Using VASP 6.6.1 with BLYP, I went through 11 crystals of space group P6/mmm one at a time to find one with a density of 10.6 g/cm³, within 0.4 g/cm³. For reference, the mean atomic mass of each candidate, known beforehand:

| candidate | mean atomic mass (u) |
|---|---|
| CeRh3B2 | 78 |
| W | 184 |
| ZrB2 | 38 |
| Ag | 108 |
| Mg | 24 |
| Rh | 103 |
| Rb | 85 |
| La | 139 |
| Lu | 175 |
| Nb | 93 |
| B | 11 |

For crystals of space group P6/mmm, previous results show the density is mostly higher where the mean atomic mass is higher. We use this to pick the next candidate. First candidate: La. Its density comes out at 5.8 g/cm³. Too low. Going to a higher mean atomic mass, I picked W (184 u), which gives 17.7 g/cm³. The last two results, joined by a straight line, point to a mean atomic mass of about 157 u. Among the candidates left, Lu is nearest, with 175 u, and gives 9.8 g/cm³. Nothing found after three runs. The goal was 10.6 g/cm³, and the results point to a mean atomic mass somewhere between 175 u and 184 u. No candidate left to try sits in that range. The nearest value came from Lu, with 9.8 g/cm³.